# Reaching a target mean nearest-neighbour distance in FeCoB (Amm2) by adjusting the strain along [100] under uniaxial stress

We want to find the strain along [100] under uniaxial stress at which FeCoB (Amm2) has a mean nearest-neighbour distance of 2.0948 Å, give or take 0.0010 Å. To find it, we run PET-OMat-S calculations in UPET 0.3.1. The available settings are limited to -3, -1.5, 0, +1.5 and +3 %.

Starting at +1.5 %, the result is 2.1115 Å. Our current value is too high, and stretching a crystal usually moves its atoms apart. The search therefore moves to -1.5 %, which gives 2.1023 Å. From a straight line through the previous two runs, the estimate is about -3.9 %. The next run is at -3 %, as near to it as we can get, giving 2.0955 Å. The result falls within the tolerance, so the search is finished after three runs.